This section traces a search for the strain along [001] under uniaxial stress at which the transverse strain of TiAg (P4/nmm) equals 0.65 %, within 0.06 %, based on LDA calculations performed in the unnamed plane-wave code. Calculations are available only at the following settings: -1.5, -0.75, +0.75 and +1.5 %.

Starting at +0.75 %, the result is -0.29 %.

The current value is too low, and the physics offers a clear guide here: a crystal that is stretched in one direction usually shrinks across it. Following this, the search turns to -1.5 %, where the value is 0.62 %.

That result is close enough to the target, so no further runs are needed. In total the search took two runs.